This section searches 9 crystals of 5 elements for a minimum direct gap of 5.120 eV, within 0.200 eV. Each candidate is calculated in turn with TPSS in VASP. A prior relaxation with PBEsol provided the structures for these calculations. Each candidate appears below with its known mean atomic mass.

| candidate | mean atomic mass (u) |
|---|---|
| BaNa2MgP2O8 (P-3m1) | 28 |
| MgZnGeSnO6 (R3) | 38 |
| Mg2Zn2SiGeO8 (Cm) | 29 |
| BaLi2MgP2O8 (P-3m1) | 26 |
| ZrHfTiGeO8 (I-4) | 43 |
| CsRbTl2BrCl5 (Imm2) | 88 |
| Rb2LuYMg8Sb8 (C2/m) | 80 |
| BaMgAg2P2O8 (P-3m1) | 41 |
| CsRbAl2BrCl5 (Imm2) | 53 |

Within crystals of 5 elements, the minimum direct gap is mostly smaller where the mean atomic mass is higher. This rule from earlier results directs the search.

The search starts with MgZnGeSnO6. The result is 2.594 eV. Too low a value calls for a lower mean atomic mass. The next candidate is BaLi2MgP2O8, at 26 u. The result is 5.258 eV. The tolerance is met. The search ends after two runs.